### Finding the pressure that gives RuH3 (R-3c) a target density

At what pressure does RuH3 (R-3c) reach a density of 7.114 g/cm³, to within 0.060 g/cm³? To find out, we run PBE calculations in VASP at several settings. You can choose from 0, 4, 8 and 12 GPa. Other settings cannot be run.

At 8 GPa, the first calculation comes out at 7.282 g/cm³. The current result is too high. It is known that pressure raises the density, so the search continues with 4 GPa. This gives 6.992 g/cm³. No available setting meets the target. Neighbouring settings 4 GPa and 8 GPa bracket 7.114 g/cm³, yet both results fall outside the tolerance. Of the two, 4 GPa comes closest at 6.992 g/cm³, and linear interpolation puts the target near 5.7 GPa.